# Crystals of space group P-6m2 that contain gold: screening for a target Debye temperature

Of 9 crystals of space group P-6m2 that contain gold, the one whose Debye temperature equals 254 K to within 3 K is to be identified. Calculations are done singly, with PET-OMat-S using UPET.

The mean atomic mass is already known for every candidate and is listed below.

```
candidate,mean atomic mass (u)
Ag2AuPd,129.78
In2AgAuPd2,124.55
RbAl6Au4,94.11
CuAuSn2,124.48
RbTl6Au4,190.88
RbGa6Au4,117.43
RbCd6Au4,140.71
CdNi2Au2Ge,116.06
Ba2CuAuAs2,114.17
```

Previous results for crystals of space group P-6m2 that contain gold point to an opposing tendency, namely that a higher mean atomic mass mostly accompanies a lower Debye temperature. This informs the choice.

The first calculation, for Ag2AuPd, yielded 206 K. As the value is too low, the search moved to a lower mean atomic mass, choosing Ba2CuAuAs2 (114.17 u). The calculation gave 223 K. The result falls short of the target. The next candidate is therefore RbAl6Au4, whose mean atomic mass is lower at 94.11 u. Its result was 253 K. The result matches the target of 254 K, so this is the crystal that was looked for. The search took three runs.